This search covers 9 crystals that contain aluminium. The aim is a minimum direct gap of 3.04 eV, with a tolerance of 0.08 eV, and the minimum direct gap is computed with r2SCAN in Quantum ESPRESSO for one candidate at a time. We did not relax the structures with the same method. They had been relaxed with rev-vdW-DF2 before these calculations.

To guide the choice, the table gives the mean atomic mass of every candidate, which we already have.

| candidate | mean atomic mass (u) |
|---|---|
| AlN (P6_3/mmc) | 20 |
| Al2PN (P-6m2) | 25 |
| AlB2N3 (Fmm2) | 15 |
| Al3B5N8 (Imm2) | 15 |
| AlBN2 (Pmmn) | 16 |
| AlBN2 (Pmma) | 16 |
| AlBN2 (P3m1) | 16 |
| AlN (P-6m2) | 20 |
| AlBN2 (P-6m2) | 16 |

A useful guide comes from earlier results for crystals that contain aluminium: where the mean atomic mass is higher, the minimum direct gap is mostly smaller. Our first calculation was for AlBN2 (P3m1). Its minimum direct gap is 3.37 eV. The result is above the target, which points to a crystal with a higher mean atomic mass. Next is AlN (P6_3/mmc) (20 u), giving 2.98 eV. That matches the target of 3.04 eV within the tolerance, and the search ends after two runs.